Finding the thickness of a film with (001) faces that gives W (bcc) a chosen density of states near the Fermi level

For W (bcc), we search for the thickness of a film with (001) faces that brings the density of states near the Fermi level to 1.92 states/eV per atom, allowing a deviation of 0.06 states/eV per atom. All runs use RPBE in VASP 6.6.1. A relaxation with PBE preceded these calculations and provided the crystal structures. Only the following settings are available for runs: 4.8, 9.6, 14.3 and 19.1 Å.

A first calculation at 14.3 Å yields 0.82 states/eV per atom.

We are below the target and do not yet know in which direction the value rises, so a second run is made at 9.6 Å. It yields 0.98 states/eV per atom.

We moved in the right direction, but not far enough. The next run, at 4.8 Å, gives 1.94 states/eV per atom.

We have reached the target of 1.92 states/eV per atom within the tolerance, which ends the search.